**Search over pressure for the volume per atom of Zn3GaInO6 (R3m)**

Looking for the pressure that gives Zn3GaInO6 (R3m) a volume per atom of 11.57 Å³ (within 0.04 Å³). Using PBEsol in VASP 6.6.1. We can compute at 0, 3, 6 and 12 GPa and at no other settings.

Started at 0 GPa. Result: 11.80 Å³. The result is too high. From physics, pressure lowers the volume per atom. So the search goes to 3 GPa. It gives 11.59 Å³. The result is within the tolerance. The search is finished after two runs.